## Matching a wanted ionisation energy within films that contain gallium

We search 8 films that contain gallium for an ionisation energy of 5.8 eV, within 0.1 eV. Each candidate is calculated in turn with vdW-DF in SIESTA. All structures were first relaxed with PBE. The calculations here used those structures. The band gap of each candidate is known from earlier calculations. The values are listed below.

| candidate | crystal structure | film | band gap (eV) |
|---|---|---|---|
| Al6Ga4Sb5As5(100) | – | 8 Å, Sb at the surface | 0.764 |
| Al3Ga2As5(100) | – | 8 Å, As at the surface | 1.353 |
| Ga2SbP(11-20) | R3m | 6.2 Å | 0.257 |
| AlGa4As5(010) | Cm | 6.1 Å | 0.490 |
| AlGaO3(100) | C2/m | 5.9 Å | 3.045 |
| Ga2In3As4P(11-20) | R3m | 4.2 Å | 1.679 |
| Al6Ga4As5P5(100) | – | 8 Å, P at the surface | 1.424 |
| AgGaS2(110) | I-42d | 6.1 Å | 2.065 |

The choice follows a trend seen in earlier results for films that contain gallium. Those with a larger band gap mostly have a higher ionisation energy. First comes AlGaO3(100). Its result is 7.0 eV. The value exceeds the target. A smaller band gap is called for. Ga2In3As4P(11-20) has 1.679 eV and gives 5.2 eV. From the last two results, a linear estimate gives a band gap of about 2.134 eV. Among the remaining crystals, AgGaS2(110) is nearest, at 2.065 eV. The calculation gives 6.0 eV. The target was 5.8 eV. By the data and the search rule, the wanted band gap lies between 1.679 eV and 2.065 eV. None of the remaining candidates lies in this range. The closest was AgGaS2(110), at 6.0 eV. So the search found no crystal.